# Al2Ga (C2/c) and the pressure needed for a target density

To find where the density of Al2Ga (C2/c) comes to 4.79 g/cm³, within 0.03 g/cm³, we vary the pressure and calculate each setting with PBEsol in GPAW 26.7.0. Only the settings 0, 4, 8, 12 and 16 GPa are available for calculation.

The search opens at 8 GPa with a result of 4.48 g/cm³. The current value is too low. It is known that pressure raises the density, so the search shifts to 12 GPa and finds 4.63 g/cm³. Fitting a straight line to the last two runs, we expect the target at about 16.3 GPa. The run at 16 GPa, the nearest setting, returns 4.77 g/cm³. This result lies close enough to the target of 4.79 g/cm³, and the search ends after three runs.